You wanted to know at which biaxial strain in the (010) plane SiGe2Sn (Pmm2) has a volume per atom of 24.265 Å³, to within 0.050 Å³. I ran r2SCAN in VASP 6.6.1 at several settings to find out. The setup allows runs at -3, -2, -1 and 0 %, but not at any other setting.

I started at 0 %, which gave 24.938 Å³.
With the current value too high, and given that stretching a crystal usually gives it more volume, the sensible next step was -2 %. It produced 24.235 Å³.
That was close enough, so the search ended after two runs.